Calculations with RPBE in SIESTA 5.4.2 are made for one candidate at a time, to find which of 10 crystals that contain germanium has an effective hole mass of 1.403 mₑ within 0.080 mₑ.

The table below lists the band gap of the candidates as known from earlier calculations.

| candidate | structure | band gap (eV) |
|---|---|---|
| Si2GeO6 | C2 | 4.263 |
| SiGeO4 | C222_1 | 3.877 |
| Li2ZnGe2O6 | P2 | 2.623 |
| Ti2GeO6 | C2 | 3.553 |
| Si6GeSnO16 | C2 | 3.597 |
| SiGeO4 | P2_1 | 3.658 |
| Sc2GeTe4 | Cccm | 0.404 |
| GeO2 | rutile | 0.481 |
| Si2GeSnO8 | Pmmm | 1.197 |
| HfSi2GeO8 | Immm | 1.741 |

It is known from earlier results for crystals that contain germanium that the effective hole mass is mostly larger when the band gap is larger. The search is directed accordingly.

The first candidate is HfSi2GeO8, for which an effective hole mass of 1.630 mₑ is obtained.

The result exceeds the target, and a candidate with a smaller band gap is therefore chosen, namely Si2GeSnO8 (1.197 eV). It yields 1.677 mₑ.

The value obtained for Si2GeSnO8 does not follow the expected tendency and moves away from the target. The band gap alone is thus not decisive, and the search proceeds. As the value is too high, GeO2 is calculated next, its band gap being smaller at 0.481 eV. The result is 1.386 mₑ.

With this result, the search is concluded. This crystal meets the target.